## Electron affinity across films with (11-20) faces: locating a match

One candidate at a time, PBE calculations in SIESTA 5.4.2 give the electron affinity of 11 films with (11-20) faces until one reaches 4.6 eV, within 0.1 eV. All crystals were relaxed with LDA first. The band gap of every candidate is known from earlier calculations and listed below.

| candidate | crystal structure | film | band gap (eV) |
|---|---|---|---|
| InAs(11-20) | wurtzite | 8.5 Å | 1.3 |
| ScZnAlO4(11-20) | R3m | 4.8 Å | 3.1 |
| Zr2HfS6(11-20) | P-3m1 | 9.3 Å | 0.5 |
| Ga3As2N(11-20) | P3m1 | 5.6 Å | 0.6 |
| Zr2SN2(11-20) | P6_3/mmc | 7.1 Å | 1.7 |
| GaAlSb2(11-20) | R3m | 8.6 Å | 0.7 |
| Si2GeSnC2(11-20) | P3m1 | 3.5 Å | 0.6 |
| GeSn(11-20) | R-3m | 8.5 Å, H-capped | 0.7 |
| MgCdTe2(11-20) | P3m1 | 4.5 Å | 3.0 |
| Sc2InN3(11-20) | P3m1 | 6.9 Å | 1.4 |
| ScInCdO4(11-20) | R3m | 3.4 Å | 2.1 |

The choice rests on earlier results for films with (11-20) faces. There, the electron affinity is mostly smaller where the band gap is larger.

1. To begin, ScInCdO4(11-20) was calculated. It gives 3.6 eV.
2. The last result is below the target, so the search moves to a smaller band gap. GaAlSb2(11-20), with 0.7 eV, gives 3.9 eV.
3. Below target, so Zr2HfS6(11-20) is chosen for its smaller band gap of 0.5 eV. It yields 4.6 eV.

This is the crystal that was looked for.